Using revPBE in FLEUR, we go through 11 crystals of three elements one at a time, looking for a band gap of 0.788 eV within 0.060 eV. For the structures, we relied on a prior relaxation with PBE+D3(BJ).

For each candidate we already know the mean atomic mass, shown in the table below.

| candidate | structure | mean atomic mass (u) |
|---|---|---|
| W3MoS8 | P-6m2 | 75.3 |
| WTeS | R3m | 114.5 |
| HfSnSe4 | P2/m | 102.2 |
| ZrNCl | R-3m | 46.9 |
| HfSeS | Cm | 96.5 |
| WTeSe | R3m | 130.1 |
| MoAsBr | P-6m2 | 83.6 |
| MoBiBr | P-6m2 | 128.3 |
| ZrTiSe4 | P-3m1 | 75.8 |
| ZnSnO2 | P4mm | 54.0 |
| Mo2Se3S | P3m1 | 76.8 |

Earlier results for crystals of three elements show that those with a higher mean atomic mass mostly have a smaller band gap. We use this to guide the choice.

We begin with Mo2Se3S, which gives 0.688 eV.

That is too low, so next we take a crystal with a lower mean atomic mass: W3MoS8, whose mean atomic mass is 75.3 u. It gives 0.845 eV.

That is within the tolerance, so the search is over.